**The biaxial strain in the (001) plane at which AlNiCu2 (P2/m) attains a prescribed Fermi velocity**

The Fermi velocity of AlNiCu2 (P2/m) is to be brought to 5.334 ×10⁵ m/s, within 0.010 ×10⁵ m/s, by choosing the biaxial strain in the (001) plane. Calculations use PBE in VASP. Only the settings -1, -0.5, 0, +0.5 and +1 % are available for calculation.

Run 1 is at +1 % and gives 5.284 ×10⁵ m/s. A value that is too low at the end of the range leaves only one direction open. This was the case for the first run. The next run used 0 %. The calculation gave 5.389 ×10⁵ m/s. The last two runs, joined by a straight line, point to about +0.52 %. The closest available setting, +0.5 %, gives 5.334 ×10⁵ m/s. The deviation from 5.334 ×10⁵ m/s is within the tolerance. In total, the search took three runs.